**Screening point defects in crystals that contain selenium by change in volume per atom**

The change in volume per atom of 10 point defects in crystals that contain selenium is not yet known. One with 4.794 %, within 0.200 %, is wanted. They are calculated one at a time with rev-vdW-DF2 in Quantum ESPRESSO 7.5. For each candidate, the distance to the site's neighbours is already known from earlier calculations. The values follow.

| candidate | crystal structure | defect | mean distance to neighbours (Å) |
|---|---|---|---|
| Hf2PtSe4S2 | P3m1 | Bi-doped, cell of 36 atoms | 2.77 |
| SnSe2 | CdI2 type | Hf-doped, −1% biaxial strain in the (0001) plane, cell of 27 atoms | 2.70 |
| WMoSeS3 | R3m | Br-doped, −1.5% biaxial strain in the (0001) plane, cell of 24 atoms | 2.65 |
| WMoSe4 | P-6m2 | In-doped, cell of 24 atoms | 2.67 |
| NbMoSe2S2 | P-6m2 | Sb-doped, cell of 24 atoms | 2.71 |
| Ge4Se3S | Pm | 16.7% Bi | 2.90 |
| NbSe2 | P-6m2 | Bi-doped, cell of 36 atoms | 3.09 |
| W2TeSe3 | P3m1 | 16.7% Cl | 2.61 |
| TiPtTe2Se2 | Pm | S-doped, cell of 24 atoms | 2.43 |
| NbWSe4 | P-3m1 | Ta-doped, cell of 36 atoms | 2.59 |

Earlier results on point defects in crystals that contain selenium give a trend. Where the distance to the site's neighbours is larger, the change in volume per atom is mostly larger. The choice of candidate follows it.

1. The search starts with In-doped WMoSe4. The result is 3.221 %.
2. The result is below the target, so a crystal with a larger distance to the site's neighbours comes next. This is Bi-doped Hf2PtSe4S2, with 2.77 Å. Its result is 3.098 %.
3. Bi-doped Hf2PtSe4S2 moved the result the wrong way despite its distance to the site's neighbours. The distance to the site's neighbours does not decide everything. The search continues. Since the result is too low, the next choice is Ge4Se3S with 16.7% Bi, with a larger distance to the site's neighbours of 2.90 Å. The calculation gives 4.671 %.

Its value meets the target of 4.794 %. This is the crystal that was looked for.